This search asks at which biaxial strain in the (001) plane V (bcc) reaches a Fermi velocity of 4.153 ×10⁵ m/s, within 0.002 ×10⁵ m/s. The unnamed code with r2SCAN supplies the values. Only the settings -1, -0.5, 0, +0.5 and +1 % are available for a run, and the search stays within them.

The first run, at 0 %, gives 4.140 ×10⁵ m/s. Too low, and with only one run we cannot yet choose a direction. At -1 %, the second run yields 4.158 ×10⁵ m/s.

From a straight line through the last two points, the target lies at about -0.72 %. The nearest setting, -0.5 %, gives 4.152 ×10⁵ m/s. With this value inside the tolerance, no further run is needed.